Among 10 crystals with the zinc-blende structure, we look for a heat capacity at 300 K of 21.83 J/(K·mol of atoms) within 0.20 J/(K·mol of atoms). Candidates are run one after another with PBEsol in VASP. Earlier calculations give the mean nearest-neighbour distance of each candidate, listed below.

```
candidate  mean nearest-neighbour distance (Å)
BeS                                     2.0959
ZnSe                                    2.4413
LiI                                     2.7420
BaO                                     2.5371
ZnTe                                    2.6276
GeSn                                    2.6548
CuBr                                    2.4206
MgS                                     2.4464
InN                                     2.1603
AlP                                     2.3691
```

For crystals with the zinc-blende structure, earlier results mostly pair a larger mean nearest-neighbour distance with a higher heat capacity at 300 K. Candidates are picked with this in mind.

For AlP, the first candidate, the result is 20.66 J/(K·mol of atoms). Below target, so we choose a larger mean nearest-neighbour distance. MgS (2.4464 Å) gives 21.96 J/(K·mol of atoms). With this result, the crystal that was looked for is found after two runs.